**Which of the crystals of space group Cmmm has the wanted density**

Task: pick out, from 12 crystals of space group Cmmm, one with a density of 11.23 g/cm³ (within 0.40 g/cm³). The density comes from LDA runs in VASP 6.6.1, one crystal per run.

The known values of mean atomic mass for the candidates are as follows.

```json
[
  {"candidate": "Nb3Pd", "mean atomic mass (u)": 96.28},
  {"candidate": "TiW", "mean atomic mass (u)": 115.85},
  {"candidate": "AlNi", "mean atomic mass (u)": 42.84},
  {"candidate": "CsRb", "mean atomic mass (u)": 109.19},
  {"candidate": "TiAl2", "mean atomic mass (u)": 33.94},
  {"candidate": "Nb8N5", "mean atomic mass (u)": 62.56},
  {"candidate": "YNi4Si", "mean atomic mass (u)": 58.63},
  {"candidate": "SnSe", "mean atomic mass (u)": 98.84},
  {"candidate": "TiTa", "mean atomic mass (u)": 114.41},
  {"candidate": "ZnAg", "mean atomic mass (u)": 86.62},
  {"candidate": "TaRu", "mean atomic mass (u)": 141.01},
  {"candidate": "TaV", "mean atomic mass (u)": 115.95}
]
```

In crystals of space group Cmmm, mean atomic mass and density mostly move together. Those with a higher mean atomic mass tend to have a higher density. We choose with this in mind.

Start with TaRu. The calculated density is 15.36 g/cm³.

Too high. The next candidate should have a lower mean atomic mass. We take CsRb (109.19 u), which gives 2.10 g/cm³.

This is below the target. Next comes TaV, whose mean atomic mass is higher: 115.95 u. It gives 12.78 g/cm³.

Drawing a straight line through the last two results suggests a mean atomic mass of about 114.97 u. Next is TiTa, which comes nearest with 114.41 u. It returns 11.48 g/cm³.

This is the crystal we were looking for.